Which of 8 films that contain potassium has a surface energy of 0.335 J/m², within 0.005 J/m²? Candidates are calculated one by one with PET-OMat-S+D3(BJ) in UPET 0.3.1. For each candidate, earlier calculations have already given the mean nearest-neighbour distance:

| candidate | crystal structure | film | mean nearest-neighbour distance (Å) |
|---|---|---|---|
| K5Sr2As3(100) | I4/mmm | 10.8 Å | 3.2435 |
| KMgAs(100) | P4/nmm | 4.6 Å | 2.7991 |
| K4NaCl5(100) | C2/m | 19.1 Å | 2.9684 |
| K3Na2Cl5(100) | Immm | 6.2 Å | 2.8774 |
| K5BrCl4(11-20) | R-3m | 9.1 Å | 3.0792 |
| K2NiAs2(100) | Cmcm | 9.6 Å | 2.7207 |
| KCl(110) | rock salt | 13.3 Å | 3.0874 |
| RbKCl2(11-20) | R-3m | 9.0 Å | 3.1053 |

For films that contain potassium, a larger mean nearest-neighbour distance has mostly come with a lower surface energy in earlier results, and the choice uses this.

To begin, K2NiAs2(100) was calculated. It gives 0.482 J/m².

To bring the value down, the next candidate has a larger mean nearest-neighbour distance: K4NaCl5(100) (2.9684 Å). It returns 0.469 J/m².

Too high. A crystal with a larger mean nearest-neighbour distance comes next: RbKCl2(11-20), at 3.1053 Å. It gives 0.333 J/m².

With this result, the crystal sought is identified.